### The biaxial strain in the (001) plane at which ScS (rock salt) reaches a given Fermi velocity

At what biaxial strain in the (001) plane does the Fermi velocity of ScS (rock salt) come to 7.55 ×10⁵ m/s, within 0.02 ×10⁵ m/s? This is answered by calculations with r2SCAN, carried out in VASP 6.6.1. The data set contains runs for -1, 0, +1 and +2 %, and for no other settings.

The search starts at 0 %, where the result is 7.45 ×10⁵ m/s. This is too low. With one run it is not yet clear which way to go, so a second run is made at +1 %. It gives 7.26 ×10⁵ m/s. Going in that direction made the result worse, so the run at -1 %, on the other side, comes next and gives 7.54 ×10⁵ m/s. That lies close enough to the target of 7.55 ×10⁵ m/s, so no further runs are needed.